Looking for a target mean nearest-neighbour distance among crystals that contain nickel

Goal: among 13 crystals that contain nickel, find one whose mean nearest-neighbour distance is 2.296 Å, allowing 0.010 Å either way. We run LDA in SIESTA for one candidate at a time. The mean atomic mass is already known for every candidate, as listed below.

```
candidate                mean atomic mass (u)
NiPd2IrSi4 (Pm)                         72.01
V2NiS4 (C2/m)                           41.26
Al2Ni2CuPt (P-4m2)                      71.66
Al3NiCuRu (Amm2)                        50.71
NiRu2 (P4/nmm)                          86.94
Al4CoNiPt2 (Pm)                         76.96
Ni3RuSi3Ge (Pm)                         54.25
Ni2Pt6Si3Ge (Pm)                       120.40
Ni2CuSn (F-43m)                         74.91
CoNiSi4 (P4/mmm)                        38.33
NiIrSi2 (Pmn2_1)                        76.77
FeCoNiW (Cmme)                          89.33
Ni8Cu2Ag2Sn3Sb (I4/mmm)                 80.64
```

Earlier results for crystals that contain nickel show that those with a higher mean atomic mass mostly have a larger mean nearest-neighbour distance. We use that to pick the next candidate.

1. We start with Al3NiCuRu, which gives 2.492 Å.
2. That is too high, so we pick a crystal with a lower mean atomic mass next: CoNiSi4, whose mean atomic mass is 38.33 u. It gives 2.289 Å.

CoNiSi4 meets the target with 2.289 Å, close enough to 2.296 Å. That took two runs.